Calculations with r2SCAN, performed in the unnamed plane-wave code, are used to determine the biaxial strain in the (111) plane at which LaTe (rock salt) attains a Fermi velocity of 7.0 ×10⁵ m/s, to within 0.1 ×10⁵ m/s. The set of settings at which calculations were possible is limited to -4.5, -3, -1.5 and 0 %.

The starting point is 0 %, for which the calculation returns 6.5 ×10⁵ m/s. A value that is too low at an extreme setting leaves only one direction open. Accordingly, -1.5 % was examined next, and it gave 6.6 ×10⁵ m/s.

Since the last step fell short, the next run proceeds further in the same direction, to -3 %. It gives 6.8 ×10⁵ m/s. Drawing a straight line through the two most recent results suggests about -4.5 %. The run is therefore made at -4.5 %, the nearest available setting, and yields 7.0 ×10⁵ m/s. With this result inside the tolerance, the search is complete after four runs.

A summary of all runs, in the sequence in which they were made, is provided below.

```
strain (%)  mean Fermi velocity (×10⁵ m/s)
0                                      6.5
-1.5                                   6.6
-3                                     6.8
-4.5                                   7.0
```